# Pressure as a route to a target elastic constant C12 in BeO (wurtzite)

The aim is to find the pressure at which BeO (wurtzite) has an elastic constant C12 of 173 GPa, within 2 GPa. Each run is a PET-OMAD-S calculation in UPET. The search is limited to the settings 0, 3, 6 and 12 GPa, since runs are possible there and nowhere else.

At 0 GPa, the first value is 125 GPa. The first result, from a setting at the edge of the range, falls short of the target. What is left lies on one side of that setting. The run with 3 GPa follows, and its result is 137 GPa. By a linear estimate from the last two runs, the target lies at about 12.0 GPa. The next run uses the nearest setting, 12 GPa, and gives 174 GPa. That meets the target within the tolerance, so the search finishes with three runs.